## Looking through crystals of space group P-62m for a given longitudinal speed of sound

Which of these 12 crystals of space group P-62m has a longitudinal speed of sound of 5.9 km/s, within 0.1 km/s? We find out by running PET-MAD-S 1.6 in UPET 0.3.1 on one candidate at a time.

Earlier calculations tell us the volume per atom of all the candidates. Let us write them down.

| candidate | volume per atom (Å³) |
|---|---|
| HfRhSi | 15.528 |
| TaNb4VN6 | 10.577 |
| CaCuAs | 18.889 |
| ZrHf5N6 | 11.598 |
| Rb5CuSe3 | 40.065 |
| YAgSi | 20.064 |
| Sc6VTe2 | 22.623 |
| Mg5Cd | 21.875 |
| YAgGe | 20.657 |
| Li5Zn | 17.522 |
| TaAs | 20.061 |
| ScIrAs | 16.392 |

Here the volume per atom helps us. For crystals of space group P-62m, earlier results show that a larger volume per atom mostly means a lower longitudinal speed of sound, so we pick candidates accordingly.

We begin with Li5Zn and get 4.7 km/s. Too low. We move to a smaller volume per atom and take TaNb4VN6, whose volume per atom is 10.577 Å³. It gives 7.8 km/s. If we draw a straight line through the last two points, the target sits near a volume per atom of 14.834 Å³. The closest remaining candidate is HfRhSi, at 15.528 Å³, and it gives 5.3 km/s. The result is below the target, so we go for a smaller volume per atom. With ZrHf5N6, at 11.598 Å³, we get 6.0 km/s. This crystal fits 5.9 km/s, and the search ends here after four runs.